**Young's modulus of LiI (rock salt) as a function of pressure**

The aim is to set the pressure so that LiI (rock salt) reaches a Young's modulus of 61.0 GPa, to within 3.0 GPa. Calculations with PBEsol in Quantum ESPRESSO 7.5 are used for this. Calculations can be run at 0, 1.5, 3 and 6 GPa, and at no other setting.

The first run is at 0 GPa. It gives 36.8 GPa. Starting at an extreme setting gave a value that was too low. Only one direction is now open. The next run uses 1.5 GPa and returns 45.6 GPa.

A straight line through the last two runs reaches the target at about 4.1 GPa. The nearest setting available is 3 GPa. It gives 53.7 GPa. Right direction, too small a step. The next run is at 6 GPa, further on, and gives 68.7 GPa. Settings 3 GPa and 6 GPa sit next to each other. Their results lie either side of 61.0 GPa. Neither falls within the tolerance. The best available is 3 GPa, at 53.7 GPa. Drawing a line between the two results gives about 4.5 GPa.